This entry records the search for a crystal, among 13 crystals that contain platinum, with a density of 10.46 g/cm³, within 0.40 g/cm³. The density is calculated with optB88-vdW in VASP 6.6.1, one candidate at a time. The table below gives the known mean atomic mass for every candidate.

```
candidate              mean atomic mass (u)
CoPtSi (P6_3/mmc)                        94
Mn3AlPt4 (Im-3m)                        122
K2PtC2 (P-3m1)                           59
AlPt3 (Cu3Au type)                      153
TiPtGe2 (Pmc2_1)                         97
HfPtSi (half-Heusler)                   134
Cs2PtF6 (P-3m1)                          64
FeNiPt2 (Pmmm)                          126
Pd3Pt (P-6m2)                           129
PtSb2 (Pa-3)                            146
Pd3PtSi2Ge2 (Pm)                         89
Ga2Pt (antifluorite)                    112
PtSb (NiAs type)                        158
```

For crystals that contain platinum, previous results show a tendency for the density to be higher where the mean atomic mass is higher. This is used to guide the search.

The initial calculation, for Cs2PtF6, returns 5.76 g/cm³. This lies below the target. With its higher mean atomic mass of 112 u, Ga2Pt is calculated next and gives 10.21 g/cm³. The result is within the tolerance, and the search ends with this crystal.